The question is which of 12 crystals of space group P4/mmm that contain carbon reaches a maximum atomic spin moment of 1.7 μB, within 0.1 μB. I compute the candidates one by one with PBEsol in VASP.

The density of states near the Fermi level of each candidate is known from earlier calculations and is listed below.

```
candidate,DOS within 0.2 eV of the Fermi level (states/eV per atom)
Al2Fe6C,0.847
Mn6ZnInC2,0.988
Co6GeSnC2,0.870
Ni8AsC,1.418
SrFeCO2,0.370
Mn6ZnAlC2,0.814
VCrCN,0.868
Mn6ZnGaC2,0.844
BaCoCO2,0.717
TiCrCN,0.720
Ni8CN,1.508
Ni8PC,1.390
```

Earlier results for crystals of space group P4/mmm that contain carbon show that those with a higher density of states near the Fermi level mostly have a smaller maximum atomic spin moment. I used this to choose among the candidates.

Starting with Ni8CN, I obtain a maximum atomic spin moment of 0.6 μB. Too low, so next comes Mn6ZnInC2 with a lower density of states near the Fermi level of 0.988 states/eV per atom, giving 1.9 μB. To bring the value down, I pick Ni8PC, with a higher density of states near the Fermi level (1.390 states/eV per atom), and get 0.7 μB. The search ends here with no match. Judging by what I have computed and by the rule I followed, the density of states near the Fermi level should lie between 0.988 states/eV per atom and 1.390 states/eV per atom. Among the candidates I have not yet tried, none lies there. Of all the crystals I did compute, Mn6ZnInC2 came closest, with 1.9 μB.